**The work function of films that contain bismuth: a search for a set value**

Which of 11 films that contain bismuth has a work function of 4.26 eV, within 0.03 eV? We calculate the work function for one candidate at a time, with PBEsol in Quantum ESPRESSO 7.5.

We already have the mean nearest-neighbour distance for all candidates from earlier calculations. They are listed below.

```
candidate        crystal structure                     film  mean nearest-neighbour distance (Å)
Na3Bi(110)                       –  13 Å, Na at the surface                               3.2019
Na11Ag4Bi5(110)                  –  13 Å, Ag at the surface                               3.0573
ScBi(001)                rock salt                   12.0 Å                               2.9333
LaBi(001)                rock salt                    9.8 Å                               3.2308
BiSb(11-20)                      –   9 Å, Sb at the surface                               2.9087
PbBi(001)                rock salt                    6.4 Å                               3.0593
GaBi(001)                   P4/nmm                   18.8 Å                               2.9158
MnBi(11-20)              NiAs type                    6.3 Å                               2.7872
PtBi2(100)                  I4/mmm                    6.8 Å                               2.7754
CaBi2(001)                    Cmcm                    6.8 Å                               3.2405
In2Bi(11-20)              P6_3/mmc                    8.1 Å                               3.1345
```

Earlier results for films that contain bismuth show a pattern. Those with a larger mean nearest-neighbour distance mostly have a smaller work function. We use this to choose the next candidate.

The search begins with PtBi2(100), which gives 4.38 eV. This is too high. So we pick a crystal with a larger mean nearest-neighbour distance: BiSb(11-20), with 2.9087 Å. It gives 4.48 eV. The rule of thumb did not work for BiSb(11-20). Its result lies further from the target. The mean nearest-neighbour distance is only part of the story. We go on. Being too high, the value calls for a larger mean nearest-neighbour distance. For Na11Ag4Bi5(110), with 3.0573 Å, the result is 3.67 eV. The straight line through the last two results reaches the target at a mean nearest-neighbour distance of about 2.9491 Å, and ScBi(001) (2.9333 Å) is closest among those left. It gives 4.24 eV. This is the crystal we want. It took four runs to find it.